Here the search runs over 13 crystals that contain aluminium, seeking a volume per atom of 10.720 Å³ within 0.700 Å³. We compute one candidate at a time, with PBE in GPAW.

For each candidate the mean atomic mass is known in advance, as shown in the following table.

| candidate | mean atomic mass (u) |
|---|---|
| Al2GaN3 (I-4m2) | 28 |
| AlInCo2Cu2 (P-6m2) | 64 |
| AlGa2Sb2As (Imm2) | 81 |
| NbAlRu2 (Heusler) | 81 |
| AlInAg2Te4 (I-4) | 108 |
| AlCuGeAs2 (Pmmm) | 63 |
| Al2Au2TeSe3 (C2) | 102 |
| ScAlInN3 (P3m1) | 38 |
| Al2CuRh (P4/mmm) | 55 |
| AlIn3P4 (P-4m2) | 62 |
| AlInNi2 (P4/mmm) | 65 |
| AlPb2 (I4/mmm) | 147 |
| Al4Cu11Ag (P-4m2) | 57 |

For crystals that contain aluminium, previous results suggest that the volume per atom is mostly larger where the mean atomic mass is higher. The choice is guided by this.

The search begins with NbAlRu2, which gives 14.768 Å³. That is too high, so next we take a crystal with a lower mean atomic mass: AlInCo2Cu2, whose mean atomic mass is 64 u. It gives 13.493 Å³. Too high. The next candidate, Al4Cu11Ag, has a lower mean atomic mass (57 u) and gives 13.002 Å³. To bring the value down, we pick Al2CuRh, whose mean atomic mass of 55 u is lower. This yields 13.552 Å³. The result for Al2CuRh runs against the guide and away from the target, which shows that the mean atomic mass alone does not settle the matter. The search continues. To bring the value down, we pick ScAlInN3, whose mean atomic mass of 38 u is lower. This yields 10.969 Å³. Since the result lies within the tolerance, this is the crystal sought and no further candidates need checking.